Calculations with PBEsol in VASP were used to find the strain along [11-20] under uniaxial stress at which CdPbTeSe (R3m) has a transverse strain of 0.482 %, within 0.100 %. No runs can be made at settings other than -3, -1.5, +1.5 and +3 %.

The first run, at +1.5 %, gave −0.546 %. Because the result so far was too low and a crystal that is stretched in one direction usually shrinks across it, −1.5 % was chosen next. It gave 0.509 %. The tolerance is met by this value, so the search was concluded.